## The electron affinity of BaO (rock salt) as a function of thickness of a film with (001) faces: locating a target value

Using HSE06@PBE in GPAW, we search for the thickness of a film with (001) faces at which the electron affinity of BaO (rock salt) equals 0.908 eV, give or take 0.004 eV. Note for reference: the atomic positions and cells were relaxed with PBEsol before these calculations were run. Since calculations could be done at 8.4, 11.2, 14 and 16.8 Å only, the question must be answered among these values.

A first calculation at 14 Å yields 0.917 eV.

The value is above the target. With only one point we cannot tell the direction, so we try 8.4 Å as well, which gives 0.991 eV.

Since the result moved away from the target, we switch to 16.8 Å on the other side and find 0.907 eV.

The result is therefore acceptable and no further runs are needed.